### Matching a desired minimum direct gap within a set of crystals that contain hafnium

Among 8 crystals that contain hafnium, I looked for one with a minimum direct gap of 1.04 eV within 0.10 eV, calculating the minimum direct gap with optB88-vdW in SIESTA for one candidate at a time. From earlier calculations, I compiled the volume per atom of all candidates, as listed below.

```
candidate	structure	volume per atom (Å³)
HfSO	P2_13	15.40
ZrHfS4	P2/m	22.60
HfIN	R-3m	21.15
ZrHfSn2O6	Pmm2	14.57
HfMoO5	I4mm	19.43
Sr2HfSnO6	I4/m	13.86
HfTiPb2S6	Amm2	24.42
Hf3N2O3	Cmcm	14.13
```

Within crystals that contain hafnium, earlier calculations show that the minimum direct gap mostly moves against the volume per atom, such that a larger volume per atom means a smaller minimum direct gap. The search followed this trend. The search opened with HfIN, which yielded 2.12 eV. The value exceeds the target. I therefore chose a candidate with a larger volume per atom, namely HfTiPb2S6 (24.42 Å³), and obtained 1.08 eV. With this result inside the tolerance, I identified this crystal as the one sought.